This entry follows a search through 14 gallium vacancies in crystals that contain arsenic for a defect formation energy of 3.22 eV, within 0.04 eV. Each candidate is calculated in turn with PBEsol, using GPAW 26.7.0. Earlier calculations give the maximum shift of a host atom of each candidate, listed below.

```
candidate   crystal structure                                      defect  max. shift of a host atom (Å)
AlGa4As5                  R3m  Ga vacancy (site 3 of 4), cell of 29 atoms                           0.28
GaAlAs2                   R3m                Ga vacancy, cell of 27 atoms                           0.29
Al5Ga2As7                  C2                Ga vacancy, cell of 27 atoms                           0.35
Ga5InAs6                 Pmm2  Ga vacancy (site 1 of 3), cell of 23 atoms                           0.37
AlGa2As3                 Imm2                Ga vacancy, cell of 29 atoms                           0.31
Ga5BAs6                  Pmm2  Ga vacancy (site 2 of 3), cell of 23 atoms                           0.33
AlGa5As6                 P3m1  Ga vacancy (site 1 of 5), cell of 47 atoms                           0.36
AlGaInAs3                Imm2                Ga vacancy, cell of 29 atoms                           0.37
Ga3AlAs4                 Pmm2  Ga vacancy (site 2 of 2), cell of 31 atoms                           0.26
Al3GaBiAs3                R3m                Ga vacancy, cell of 31 atoms                           0.35
Al2GaAs3                   Cc                Ga vacancy, cell of 35 atoms                           0.30
GaInAs2                    Pm  Ga vacancy (site 4 of 4), cell of 31 atoms                           0.54
GaAs                     R-3m                Ga vacancy, cell of 27 atoms                           0.59
Al3Ga2As5                 R3m  Ga vacancy (site 1 of 2), cell of 29 atoms                           0.28
```

Earlier results for gallium vacancies in crystals that contain arsenic show that those with a larger maximum shift of a host atom mostly have a lower defect formation energy. This helps decide which candidate to try next.

The search begins with the Ga vacancy in Al2GaAs3, at 3.72 eV. That is too high, so next comes a crystal with a larger maximum shift of a host atom: the Ga vacancy in Ga5InAs6, at 0.37 Å. It gives 3.23 eV. This is the crystal the search was after, found after two runs.